# Biaxial strain in the plane normal to [111] and the minimum direct gap of Li2S (antifluorite)

The aim was to find the biaxial strain in the plane normal to [111] that brings the minimum direct gap of Li2S (antifluorite) to 4.00 eV, within 0.02 eV. I calculated it with PBEsol in the unnamed plane-wave code. The answer has to come from runs at -2.08, -1.67, -1.25, -0.83, -0.42, 0, +0.83, +1.25, +1.67, +2.08 and +2.5 %, as I cannot run at any other setting.

The first run, at -1.25 %, gives 4.28 eV. This is above the target. To learn which way to go, I made a second run at -2.08 % and obtained 4.30 eV. The last step went the wrong way, so I ran -0.83 %, on the other side. It gives 4.26 eV. That was the right direction, but not far enough. The next run, at 0 %, gives 4.21 eV. A straight line through the two latest runs points to about +3.49 %. The nearest available setting is +2.5 %, where I obtained 3.91 eV. Taking the last two runs and joining them by a straight line gives about +1.75 % for the target. Running +1.67 %, the closest available, gives 4.01 eV. That result lies close enough to the target of 4.00 eV, and the search stops after six runs.